Question: which biaxial strain in the (0001) plane brings the volume per atom of AlInFe2Co4 (R-3m) to 12.119 Å³, within 0.030 Å³? We use PBEsol calculations in the unnamed plane-wave code to find out. The available settings are 0, +1.2, +2.4 and +3.6 %. No other values can be used.

The first run is at 0 %. It gives 11.949 Å³. So far the result is too low. We use a known fact here: stretching a crystal usually gives it more volume. This points to +1.2 %, which gives 12.139 Å³. This lies within the tolerance. The search took two runs. If we interpolate between the runs, we get exactly 12.119 Å³ at about +1.07 %.